To find out at which pressure the lattice parameter c of H3C4S2NO (P-1) equals 9.6964 Å within 0.0700 Å, a series of HSE06+D3 runs was made in VASP. We only have calculations at 0, 2, 4 and 6 GPa, so those are the settings to choose from.

We start at 6 GPa, which gives 9.3932 Å. The value so far is too low. Since pressure usually shortens the lattice parameters, the next setting to try is 4 GPa, which gives 9.6770 Å. That counts as a match for the target, and the search ends here after two runs.